It was to be determined at which biaxial strain in the (0001) plane the band gap of Te (P3_121) comes to 0.408 eV within 0.020 eV. Calculations were performed with VASP 6.6.1 at the HSE06 level. The geometries used were obtained from a preceding relaxation with PBE. Runs are available at -2, -1, 0, +1 and +2 % only.

The starting point was +1 %, for which 0.699 eV was found. With the value above the target and only one run available, a second point was required. At +2 %, 0.785 eV was obtained. According to a straight line through the last two runs, the target lies at about -2.4 %. The closest setting available, -2 %, gave 0.416 eV. This lies within the tolerance, and the search is ended.